## Target shear modulus within crystals that contain cobalt: candidate search

The shear modulus is calculated with MACE-MPA-0 in MACE 0.3.16 for one candidate at a time, until one of 10 crystals that contain cobalt gives 143 GPa within 2 GPa.

The table below lists the volume per atom of every candidate, as obtained in earlier calculations.

```
candidate,structure,volume per atom (Å³)
Fe5Co2NiPt2,P2/m,12.68
CoPtGe2,Pmn2_1,15.02
Co3PtSi4,Amm2,12.00
FeCoB2,I-4m2,7.80
Co2NiCu,P-6m2,11.16
CoPtSi4,R-3m,14.62
CdCo7O8,P3m1,12.88
Ti2CoNiO6,R3,10.56
Fe2Co6Ni6PdPt,I4mm,11.76
TaCoRe,P3m1,14.86
```

Among crystals that contain cobalt, a larger volume per atom has mostly been found together with a lower shear modulus in earlier calculations, and the search is guided accordingly.

1. A shear modulus of 43 GPa is obtained for CoPtSi4, the first candidate.
2. The result is too low. FeCoB2, whose volume per atom is smaller at 7.80 Å³, follows and gives 144 GPa.

This matches 143 GPa within the tolerance, so the search is concluded with this crystal.